The aim here is an in-plane stress of 0.288 GPa for PbBr2 (rutile), to within 0.030 GPa, by adjusting the biaxial strain in the (001) plane. Each trial is a calculation with PBEsol in VASP. The calculations can only be carried out at a fixed set of settings, namely -1, -0.5, +0.5 and +1 %.

The search opens at −1 %, with a result of −0.294 GPa. The value so far is too low. Since more stretching needs more tensile stress, the next setting to try is −0.5 %, on the side this points to. It gives −0.152 GPa.

A linear estimate from the last two runs puts the target near +1.05 %. The nearest setting we can use is +1 %, and it yields 0.300 GPa. The target of 0.288 GPa has now been reached closely enough, and the search finishes after three runs.